Searching films with (11-20) faces for a given ionisation energy

Which of these 9 films with (11-20) faces has an ionisation energy of 5.418 eV, within 0.070 eV? The ionisation energy is calculated with HSE06@PBE in GPAW, one candidate at a time. All calculations start from structures that had already been relaxed with PBE. Here are the candidates together with their band gap, as found in earlier calculations.

```json
[
  {"candidate": "Cd2TeSe(11-20)", "crystal structure": "P3m1", "film": "6.8 Å", "band gap (eV)": 2.32},
  {"candidate": "Si5Ge(11-20)", "crystal structure": "P3m1", "film": "3.9 Å, H-capped", "band gap (eV)": 2.84},
  {"candidate": "BiSb(11-20)", "crystal structure": "R3m", "film": "6.7 Å", "band gap (eV)": 0.49},
  {"candidate": "LiAlO2(11-20)", "crystal structure": "R-3m", "film": "8.5 Å", "band gap (eV)": 5.18},
  {"candidate": "AlAgO2(11-20)", "crystal structure": "R-3m", "film": "5.8 Å", "band gap (eV)": 2.76},
  {"candidate": "ZnS(11-20)", "crystal structure": "wurtzite", "film": "5.8 Å", "band gap (eV)": 3.84},
  {"candidate": "Li2NbSbO6(11-20)", "crystal structure": "R-3", "film": "10.4 Å", "band gap (eV)": 3.93},
  {"candidate": "Mg2AsI(11-20)", "crystal structure": "R3m", "film": "6.7 Å", "band gap (eV)": 2.04},
  {"candidate": "Mg3Se2S(11-20)", "crystal structure": "P3m1", "film": "8.3 Å", "band gap (eV)": 3.76}
]
```

As a guide, earlier results show that films with (11-20) faces with a larger band gap mostly have a higher ionisation energy.

First up is LiAlO2(11-20), with a result of 7.215 eV. That is too high, so the next candidate has a smaller band gap: Si5Ge(11-20), with 2.84 eV. It gives 5.520 eV. A straight line through the last two results puts the target at a band gap of about 2.70 eV. Of the candidates left, AlAgO2(11-20) comes nearest, at 2.76 eV, and gives 6.426 eV. This does not follow the rule of thumb: AlAgO2(11-20) moves away from the target. Other factors besides the band gap play a part, so more candidates are tried. To bring the value down, a crystal with a smaller band gap is needed. Mg2AsI(11-20), with a band gap of 2.04 eV, gives 5.378 eV. That is close enough to 5.418 eV, which makes this the crystal the search was after.